## Screening crystals that contain tin for a target Debye temperature

To find which of 8 crystals that contain tin has a Debye temperature of 253.6 K within 3.0 K, I calculated the Debye temperature for one candidate at a time with PET-OMAD-S in UPET.

Here are the candidates with their mean atomic mass, which is known beforehand.

| candidate | mean atomic mass (u) |
|---|---|
| GeSnTeSe (P4/mmm) | 99 |
| Sn3TeSe2 (P2/m) | 107 |
| Cu5PdSn6 (P-3m1) | 95 |
| Cu2AgAuPd2Sn2 (Pm) | 110 |
| Sn4PbSe5 (I4/mmm) | 108 |
| Si2SnC (Cm) | 47 |
| Cu2AuSn (Ama2) | 111 |
| Cd2SnS3 (P-3m1) | 73 |

Looking at earlier results for crystals that contain tin, the ones with a higher mean atomic mass mostly show a lower Debye temperature, so the mean atomic mass serves as a guide in the choice.

The calculation for Cd2SnS3, the first candidate, gives 268.5 K. Too high. A higher mean atomic mass should help, so Cu5PdSn6 is next, with a mean atomic mass of 95 u, and it gives 254.3 K. So this crystal is the one, found after two runs.